This section describes a search for the biaxial strain in the (001) plane that brings the volume per atom of Pb2TeSe (P4/mmm) to 32.16 Å³, with a tolerance of 0.09 Å³. All runs use PBEsol in VASP. No setting other than 0, +1, +2 and +3 % can be used in a run.

The search is started at 0 %, where 31.02 Å³ is found.

So far the result is too low. It is known that stretching a crystal usually gives it more volume. The search is therefore moved to +1 %, and 31.60 Å³ is obtained.

A straight line through the last two runs reaches the target at about +2.0 %. The nearest available setting, +2 %, is used next and gives 32.19 Å³.

This is within the tolerance around the target of 32.16 Å³, and the search is ended after three runs.